The goal here is to find the share of Ge replaced by Sn at which GeTe (R3m) has a density of 6.688 g/cm³, within 0.010 g/cm³. We answer this with LDA, using GPAW. Calculations are available at 0, 25, 50, 75 and 100 % and at no other settings.

At 0 %, the first run gives a value of 6.541 g/cm³. The first run used a setting at one end of the range, and its value came out too low. Only settings on one side remain, so the next run uses 50 %. It gives 6.612 g/cm³.

The value moved toward the target, though not far enough. So we continue to 100 %, which gives 6.830 g/cm³. Following a straight line through the last two points, the target should lie near 67 %. So the next run is at 75 %, the closest setting, and gives 6.684 g/cm³. This is within the tolerance, so the search ends after four runs.

Here is an overview of all the runs, given in the same order as they were made.

| share replaced (%) | density (g/cm³) |
|---|---|
| 0 | 6.541 |
| 50 | 6.612 |
| 100 | 6.830 |
| 75 | 6.684 |